# Targeting a given ionisation energy within films that contain arsenic

Which of 12 films that contain arsenic has an ionisation energy of 4.117 eV within 0.100 eV? To answer this, the ionisation energy was calculated candidate by candidate using HSE06@PBE in GPAW 26.7.0. The calculations used crystal structures that had been relaxed with PBE.

The band gap of each candidate, taken from earlier calculations, is listed below.

| candidate | crystal structure | film | band gap (eV) |
|---|---|---|---|
| AlGa2SbAs2(010) | Cm | 6.3 Å | 0.808 |
| Al3Sb2As(11-20) | P3m1 | 8.6 Å | 1.437 |
| Al5GaAs4P2(010) | Cm | 18.0 Å | 1.651 |
| BiAsO4(001) | I4_1/a | 8.9 Å | 3.890 |
| Ca4LiGaAs4(010) | Cm | 8.5 Å | 1.001 |
| Al2GaSb2As(11-20) | P3m1 | 8.6 Å | 1.395 |
| Ca4AsPI2(010) | C2/m | 6.5 Å | 1.363 |
| KMgAs(100) | P4/nmm | 11.4 Å | 1.419 |
| Al2InAs3(11-20) | P3m1 | 8.3 Å | 1.830 |
| GaAs(11-20) | wurtzite | 4.1 Å | 2.445 |
| Na3AsS4(001) | P-42_1c | 14.4 Å | 2.799 |
| Al6Sb2AsP3(100) | C2 | 12.3 Å | 1.510 |

Earlier results for films that contain arsenic show that those with a larger band gap mostly have a higher ionisation energy. This trend guided the choice of candidates.

1. For Al6Sb2AsP3(100), the first candidate, the calculated ionisation energy is 5.598 eV.
2. This is above the target, so a crystal with a smaller band gap was chosen next: Ca4LiGaAs4(010), whose band gap is 1.001 eV. It gives 4.144 eV.

This crystal is the one sought, and the search ends after two runs.